Calculations with PET-OMat-S in UPET are used to find at which biaxial strain in the (001) plane the volume per atom of TiSi (Pnma) equals 15.5 Å³, within 0.1 Å³. Calculations are available only at 0, +1.2, +2.4 and +3.6 %.

Starting at 0 %, the result is 14.9 Å³. The value found up to this point is too low. Stretching a crystal usually gives it more volume, so the search moves to +1.2 %, where the result is 15.2 Å³. Drawing a straight line through the last two results puts the target near +2.4 %. The run is made at +2.4 %, the nearest available setting, and gives 15.5 Å³. The result is within the tolerance, and with that the search is complete after three runs.